The search covers 10 crystals of space group Cmcm and seeks a density of 4.19 g/cm³, within 0.30 g/cm³. The density of each candidate is calculated separately with GFN1-xTB in tblite 0.8.0.

The mean atomic mass of each candidate is already known and is listed below.

```
candidate  mean atomic mass (u)
Pd                       106.42
Si3Ge                     39.22
B3P2N                     18.06
NbW3S8                    75.08
Ge3Sn                     84.15
Ag                       107.87
Sn                       118.71
SiGe3                     61.49
B3PN2                     15.24
W3MoSe8                  106.60
```

The choice of candidates is guided by earlier results for crystals of space group Cmcm, in which a higher mean atomic mass mostly coincides with a higher density.

The first candidate is Pd, with a density of 10.81 g/cm³. This result is too high, so the next candidate has a lower mean atomic mass: B3P2N, with 18.06 u. It gives 2.29 g/cm³. A straight line through the last two results places the target at a mean atomic mass of about 37.76 u. Of the remaining candidates, Si3Ge comes closest with 39.22 u, and it gives 2.90 g/cm³. A straight line through the previous two results reaches the target at a mean atomic mass of about 83.97 u. Calculating Ge3Sn, the closest remaining candidate at 84.15 u, gives 5.34 g/cm³. A linear estimate from the last two results puts the target near a mean atomic mass of 62.97 u. The nearest remaining candidate is SiGe3 (61.49 u), which yields 4.30 g/cm³. This is the crystal that was looked for, and the search ends.